The question was which of 9 crystals that contain lanthanum had a maximum zone-centre phonon frequency without LO shift of 864.22 cm⁻¹, within 20.00 cm⁻¹. We calculated the maximum zone-centre phonon frequency without LO shift one candidate at a time, with SevenNet-l3i5 in SevenNet 0.13.0.

Here is the bulk modulus for each candidate, as known from earlier calculations.

```
candidate            bulk modulus (GPa)
LaAuPb (P6_3mc)                   61.30
LaGa2BiO6 (P4/mmm)               182.91
La3Al2RuO9 (P4/mmm)              187.43
LaTiAsO6 (P312)                  135.74
RbLaSn2S6 (P4/mmm)                55.00
La2TaNbO8 (C2)                   110.60
LaLu2YO6 (Pm)                    133.64
LaCr2B6 (Immm)                   222.29
LiLaRu2O6 (P4/mmm)               168.02
```

The choice was guided by earlier results for crystals that contain lanthanum, where those with a higher bulk modulus mostly also had a higher maximum zone-centre phonon frequency without LO shift. Our first calculation was for LaTiAsO6 and gave a maximum zone-centre phonon frequency without LO shift of 662.33 cm⁻¹. It was too low, so we went for a crystal with a higher bulk modulus. That was La3Al2RuO9, at 187.43 GPa, and it came out at 725.90 cm⁻¹. With the result below the target, we chose LaCr2B6, which had a higher bulk modulus at 222.29 GPa, and got 877.56 cm⁻¹. That matched 864.22 cm⁻¹, which made this the crystal we had been after.